Here we look for a crystal among 12 films that contain magnesium with an ionisation energy of 3.147 eV, within 0.200 eV, calculating the ionisation energy with PBE in GPAW 26.7.0 candidate by candidate.

Here are the candidates together with their mean nearest-neighbour distance, as found in earlier calculations.

```
candidate        crystal structure                     film  mean nearest-neighbour distance (Å)
MgZnO2(11-20)                  R3m                    9.8 Å                                 1.94
NaMgAs(001)                 P4/nmm                    7.2 Å                                 2.90
CaMgF4(010)                   Cmmm                    7.1 Å                                 2.06
MgCdO2(110)                 P4/mmm                    9.2 Å                                 2.19
MgZnSe2(10-10)              P6_3mc                    3.6 Å                                 2.43
MgZn2SeS2(100)               I-4m2                    8.0 Å                                 2.35
MgSnPb4S6(110)                P2/m                    3.6 Å                                 2.61
Ca2Mg4Sn3(111)                   –  12 Å, Ca at the surface                                 2.97
Mg2As2O7(110)                 C2/m                   10.3 Å                                 1.78
MgSe(110)              zinc blende                   10.5 Å                                 2.55
SrMgTeSe(11-20)                R3m                    8.7 Å                                 2.75
SrCa2MgPb2(100)             Pmn2_1                    7.6 Å                                 3.09
```

The choice here is guided by earlier results for films that contain magnesium, where a larger mean nearest-neighbour distance has mostly come with a lower ionisation energy.

First up is Mg2As2O7(110), with a result of 7.636 eV. Too high. Moving to a larger mean nearest-neighbour distance, the next choice is SrMgTeSe(11-20) (2.75 Å), which yields 4.578 eV. To bring the value down, a crystal with a larger mean nearest-neighbour distance is needed. Ca2Mg4Sn3(111), with a mean nearest-neighbour distance of 2.97 Å, gives 1.956 eV. The last two results, joined by a straight line, suggest a mean nearest-neighbour distance of about 2.87 Å. Next is therefore NaMgAs(001), at 2.90 Å, the nearest remaining candidate, giving 3.018 eV. That is close enough to 3.147 eV, which makes this the crystal the search was after.